The question was at which share of Ge replaced by As the bulk modulus of Ge (Pm-3m) would be 84.16 GPa, with a tolerance of 1.00 GPa. It was answered by runs with MACE-MPA-0 in MACE 0.3.16. At no setting other than 0, 50, 75 and 100 % was a run possible.

The search began at 0 %, where the calculation gave 63.09 GPa. The value from the first run was too low, and that run had already used a setting at the limit of the range. This left settings on one side only. The run with 50 % gave 71.03 GPa. The direction was right but the step too short, and a run further on, at 75 %, followed, giving 77.68 GPa. A linear estimate from the last two runs gave about 99 %, and the calculation was therefore made at 100 %, the nearest setting, yielding 83.98 GPa. This lay within the tolerance, and no further settings were tried.